### A crystal with the wanted band gap among crystals that contain lutetium

The aim is to find, among 10 crystals that contain lutetium, one with a band gap of 4.07 eV, within 0.20 eV. We calculate the band gap for one candidate at a time with PBE+D3 in GPAW. For the structures, we relied on a prior relaxation with PBE.

We already have the mean atomic mass for all candidates, as shown here:

```
candidate	structure	mean atomic mass (u)
LuAuSeS	R3m	121
La2LuAl3O9	Cmmm	45
Lu2AlGaO6	R3	54
LuAlO3	R32	50
KLuTeSe	Pmm2	105
LuInCu2	Heusler	104
CsLuTeSe	Pmm2	129
RbLuTeSe	Pmm2	117
LuGaO3	R32	59
CsLuS2O8	C2/m	42
```

The choice is guided by earlier results for crystals that contain lutetium, where the band gap is mostly smaller when the mean atomic mass is higher.

First up is Lu2AlGaO6. Its band gap comes out at 3.30 eV. That is too low, so next comes a crystal with a lower mean atomic mass: CsLuS2O8, at 42 u. It gives 5.62 eV. A straight line through the last two results puts the target at a mean atomic mass of about 50 u. Of the crystals left, LuAlO3 comes nearest (50 u) and gives 4.18 eV. LuAlO3 comes out at 4.18 eV, close enough to 4.07 eV. In all, the search needed three runs.